## Dependence of the density of Mg2Ni (P6_222) on biaxial strain in the (11-20) plane

Aim: to find the biaxial strain in the (11-20) plane at which the density of Mg2Ni (P6_222) reaches 3.44 g/cm³, within 0.01 g/cm³. Method: PET-OMat-S calculations in UPET. Only the settings -1.2, 0, +1.2 and +2.4 % are available for the calculations.

The first run is made at 0 % and gives 3.50 g/cm³. At this stage the result is too high, and stretching a crystal usually lowers its density. Setting +2.4 % is therefore run next. It gives 3.39 g/cm³.

A straight line through the last two runs reaches the target at about +1.3 %. The nearest available setting is +1.2 %, which gives 3.44 g/cm³. This is within the tolerance, and the search ends.